Choice of share of P replaced by N for a target heat capacity at 300 K in BP (zinc blende)

At what share of P replaced by N does BP (zinc blende) have a heat capacity at 300 K of 7.9 J/(K·mol of atoms), to within 0.3 J/(K·mol of atoms)? I find out with calculations in VASP, using PBEsol. For this question I am restricted to runs at 0, 33.3, 66.7 and 100 %.

Beginning with 0 %, I get 14.7 J/(K·mol of atoms). I began at an extreme setting, and the value came out too high. That leaves the settings on a single side, and of these I take 66.7 % next. The result is 11.5 J/(K·mol of atoms). That moved toward the target without reaching it. I continue in the same direction to 100 % and get 8.1 J/(K·mol of atoms). This result lies close enough to 7.9 J/(K·mol of atoms), and the search ends after three runs.